# Picking one of the crystals of space group Imm2 that contain nitrogen by its formation energy

The task is to find, among 11 crystals of space group Imm2 that contain nitrogen, a crystal whose formation energy is 0.5969 eV/atom to within 0.0300 eV/atom. Each candidate is calculated in turn with rev-vdW-DF2, using VASP 6.6.1. The following table shows the volume per atom for each candidate, as obtained in earlier calculations.

| candidate | volume per atom (Å³) |
|---|---|
| Al3B5N8 | 10.2 |
| InB3N4 | 11.4 |
| AlB3PN3 | 11.4 |
| ScB7N8 | 9.6 |
| GaB7N8 | 9.8 |
| InB7N8 | 10.2 |
| B4PN3 | 10.8 |
| B2SbN | 14.8 |
| AlB7N8 | 9.7 |
| GaB3N4 | 10.5 |
| B4P3N | 14.4 |

The choice of candidates is guided by earlier results for crystals of space group Imm2 that contain nitrogen, in which a larger volume per atom mostly comes with a higher formation energy.

The calculation for GaB3N4, our first candidate, yields −0.6862 eV/atom.

The result lies below the target. Following the rule of thumb, we pick a crystal whose volume per atom is larger, namely B4P3N (14.4 Å³), and obtain −0.1749 eV/atom.

Because the value is below the target, we look for a larger volume per atom and take B2SbN (14.8 Å³). Its result is 0.5871 eV/atom.

With this result the search is over, because this crystal is the one being sought.